The aim is to find, among 11 crystals that contain calcium, a crystal whose elastic constant C44 comes to 42 GPa within 2 GPa. The elastic constant C44 of one candidate at a time is calculated with MACE-MPA-0 in MACE. The following table lists the candidates together with their formation energy, which earlier calculations had already provided.

| candidate | structure | formation energy (eV/atom) |
|---|---|---|
| CaZrB4C4 | P4/m | -0.32 |
| CaCuO2 | P4/mmm | -1.92 |
| CaZnCd2O4 | P3m1 | -1.67 |
| CaZnO2 | I4_1/amd | -2.24 |
| Ca2NdIn | Heusler | -0.09 |
| CaFe2Se4 | spinel | -0.50 |
| Ca2TiSnO6 | P4/mmm | -2.72 |
| CaTaB4C4 | P4/m | -0.07 |
| Ca3BiAs2P | P-6m2 | -0.55 |
| BaCaNb2O6 | P4mm | -2.87 |
| CaLi4ZnSn2 | R-3m | -0.37 |

Among crystals that contain calcium, earlier results indicate that a higher formation energy mostly goes with a lower elastic constant C44, so the search was steered by the formation energy of each candidate.

A first calculation, for CaFe2Se4, returns 26 GPa. Being below the target, this calls for a lower formation energy. The next candidate is therefore CaZnCd2O4, whose formation energy of -1.67 eV/atom leads to 20 GPa. With CaZnCd2O4, the result moved the wrong way despite the rule of thumb, so other factors besides the formation energy play a part. The search is continued. Being below the target, this calls for a lower formation energy. The next candidate is therefore Ca2TiSnO6, whose formation energy of -2.72 eV/atom leads to 82 GPa. A linear estimate from the last two results suggests a formation energy of about -2.04 eV/atom. Among the crystals not yet calculated, CaCuO2 is the closest, at -1.92 eV/atom, and its result is 41 GPa. This crystal is the one that was looked for, and the search stopped here.